# Search for a target band gap among crystals that contain scandium

Calculations with PBEsol in CP2K, made for one candidate at a time, are used to identify which of 10 crystals that contain scandium has a band gap of 3.4 eV, within 0.1 eV. The following table lists the mean nearest-neighbour distance of each candidate, known from earlier calculations.

| candidate | structure | mean nearest-neighbour distance (Å) |
|---|---|---|
| MgSc4P4O | P-43m | 2.21 |
| Sc3AlO6 | Cm | 1.97 |
| YScNb2O8 | I-4 | 1.94 |
| ScAl2InS6 | R3 | 2.45 |
| ScBiO3 | P3m1 | 2.21 |
| ScPtSb | half-Heusler | 2.75 |
| YScAs2 | P4/mmm | 2.81 |
| Sc3AlIn2N6 | Pmm2 | 2.21 |
| ScTaO4 | Cmmm | 1.99 |
| ScSe | rock salt | 2.71 |

Previous results show a trend within crystals that contain scandium: a larger mean nearest-neighbour distance mostly goes with a smaller band gap. The search uses this to choose.

1. The search starts with ScAl2InS6, whose band gap is found to be 1.9 eV.
2. Because the last result is too low, ScTaO4 is chosen next for its smaller mean nearest-neighbour distance, 1.99 Å. It yields 2.6 eV.
3. A smaller mean nearest-neighbour distance is needed after this low result, and YScNb2O8, at 1.94 Å, is calculated next, giving 3.4 eV.

In total three runs were needed to find the crystal that was looked for.